Using LDA in the unnamed code, we look for the biaxial strain in the (0001) plane that brings the density of AlGaO3 (R3c) to 5.35 g/cm³, within 0.01 g/cm³. The answer has to come from a fixed set of settings, because runs are possible only at 0, +1.2, +2.4 and +3.6 %.

At 0 %, our first run yields 5.44 g/cm³.
The last value is too high, and stretching a crystal usually lowers its density. So we step to +2.4 %, where the calculation returns 5.26 g/cm³.
A linear estimate from the last two runs points to about +1.2 %. We run at +1.2 %, the closest setting we have, and get 5.35 g/cm³.
This result meets the target within the tolerance, and the search ends.

Here are all the runs from this section, in the order we carried them out.

| strain (%) | density (g/cm³) |
|---|---|
| 0 | 5.44 |
| 2.4 | 5.26 |
| 1.2 | 5.35 |